The question for ZnCdP2S6 (single layer) is at which biaxial strain in its plane its minimum direct gap reaches 2.51 eV, within 0.02 eV. We answer it with PBE calculations in CP2K 2026.2. The choice is restricted to the settings we can actually run, which are -2, -1, 0, +1 and +2 %.

We start at 0 % and get 2.41 eV.

This falls short of the target, but from one run the direction is unclear. A run at +1 % gives 2.31 eV.

A linear estimate from the last two points puts the target near -1.0 %, so we run the closest setting, -1 %, and get 2.51 eV.

That is inside the tolerance, so the search stops here after three runs.